### Exercise: the pressure that gives KLaO2 (P6_3/mmc) a chosen lattice parameter c

The lattice parameter c of KLaO2 (P6_3/mmc) is to reach 14.2744 Å, within 0.0040 Å, by a suitable choice of pressure. Calculations with PBEsol in VASP 6.6.1 find it. Only the settings 0, 0.5, 1 and 1.5 GPa can be used for runs.

Run 1, at 0 GPa, gives 14.3024 Å. The value is too high. We know that pressure usually shortens the lattice parameters, so 1 GPa is the setting to try, and it yields 14.2427 Å.

The last two runs, joined by a straight line, meet the target at about 0.47 GPa. At 0.5 GPa, the nearest setting, the result is 14.2720 Å. This lies within the tolerance, so the search ends after three runs.